Minimum optical phonon frequency of MgZnO2 (R-3m) as a function of biaxial strain in the (0001) plane

The minimum optical phonon frequency of MgZnO2 (R-3m) depends on the biaxial strain in the (0001) plane. The setting at which it reaches 160.36 cm⁻¹, within 0.60 cm⁻¹, is located here by calculations with PET-OMat-S in UPET. The available settings are restricted to -1.5, -0.75, 0, +0.75 and +1.5 %, and no intermediate values can be computed.

A first calculation at +1.5 % yields 148.98 cm⁻¹.

The next run uses 0 % and gives 152.33 cm⁻¹. It was chosen because the first run, at a setting at one end of the range, had given a value that was too low, which left only settings on one side.

The direction was right, the distance too small. A run at -0.75 %, beyond the last setting, gives 155.87 cm⁻¹.

Drawing a straight line through the two most recent results, one expects the target at roughly -1.70 %. At -1.5 %, the nearest setting to this, the value is 160.48 cm⁻¹.

This value lies within the tolerance, so no further runs are needed.